## Pressure and the density of Zr2InS3 (P-3m1)

The task is to locate the pressure for which the density of Zr2InS3 (P-3m1) equals 5.054 g/cm³, with a tolerance of 0.009 g/cm³. All runs use PBE in Quantum ESPRESSO. Runs can be carried out at 0, 0.5, 1 and 1.5 GPa, and at no other settings.

The search begins at 0 GPa, where the result is 4.936 g/cm³. It is known that pressure raises the density. With the current value too low, the search therefore continues at 1 GPa, where the result is 5.056 g/cm³. With this value inside the tolerance, no further runs are needed.